We search 12 crystals of space group P3m1 for an elastic constant C12 of 45 GPa within 3 GPa, running LDA in the unnamed plane-wave code for one candidate after another.

Previous calculations provide the mean nearest-neighbour distance of every candidate, as listed below.

```
candidate   mean nearest-neighbour distance (Å)
Al2AsP                                     2.38
Ga2InN3                                    1.96
LiFeSeS                                    2.18
Zn6TeSe3S2                                 2.37
AlGa2N3                                    1.90
GaInN2                                     1.99
CaZnO2                                     2.00
ZrPI                                       2.67
Zn5CdTe6                                   2.61
Mg5CdSe6                                   2.55
InAlN2                                     1.96
Mg6TeSe3S2                                 2.50
```

For crystals of space group P3m1, earlier results link a larger mean nearest-neighbour distance to a lower elastic constant C12 in most cases. This trend guides which candidate is tried next.

The first candidate is AlGa2N3, with an elastic constant C12 of 140 GPa. That is too high, so a crystal with a larger mean nearest-neighbour distance comes next: Zn5CdTe6, with a mean nearest-neighbour distance of 2.61 Å. It gives 40 GPa. Joining the last two results by a straight line gives a mean nearest-neighbour distance of about 2.57 Å. Mg5CdSe6, with 2.55 Å, is nearest among those left and yields 45 GPa. The search therefore ends here, with this crystal as the one sought.